Worked exercise: screening crystals of space group P3m1 for a given minimum direct gap

We searched among 12 crystals of space group P3m1 for one with a minimum direct gap of 0.6 eV, within 0.1 eV, calculating the minimum direct gap of one candidate at a time with PBE in VASP 6.6.1.

For every candidate, the mean atomic mass had been known beforehand. The table below gave it.

```
candidate	mean atomic mass (u)
MgZnCd2O4	47.3
Zn5PbSe3S3	72.3
YGaAs2	77.1
Zn3Be2Hg3S8	67.0
Al4InBN6	26.5
Zn3SnO4	47.4
ScAl2Ga3N6	32.7
LiAgCl2	46.4
HfAlCN	57.9
Al4As3P	45.5
Zn3CdTe4	102.4
Mg2ZnAsP	44.0
```

The choice was guided by earlier results for crystals of space group P3m1: among them, a higher mean atomic mass mostly came with a smaller minimum direct gap.

Starting with Zn3Be2Hg3S8, we found a minimum direct gap of 0.3 eV.

The last value fell short of the target, so HfAlCN, with its lower mean atomic mass of 57.9 u, was calculated next, giving 0.2 eV.

For HfAlCN, the result went the wrong way despite the rule of thumb. Clearly mean atomic mass was not all that mattered, and the search continued. Since the value was below the target, the search moved to a lower mean atomic mass with Zn3SnO4, at 47.4 u, which gave 0.6 eV.

This crystal met the target within the tolerance, and the search ended after three runs.